The aim is to find the pressure at which V2TeI2O (P4mm) has a density of 6.932 g/cm³ within 0.040 g/cm³, using r2SCAN+rVV10 calculations in VASP. Runs are available only at 0, 2, 4 and 8 GPa.

A first calculation at 0 GPa yields 6.045 g/cm³. The last result is too low. Given that pressure raises the density, the search continues with 2 GPa. The result there is 6.365 g/cm³.

A straight line through the last two runs reaches the target at about 5.5 GPa. The nearest available setting, 4 GPa, gives 6.580 g/cm³. A linear estimate from the last two runs puts the target near 7.3 GPa. The closest setting available is 8 GPa, and it yields 6.912 g/cm³. This is within the tolerance, and the search ends.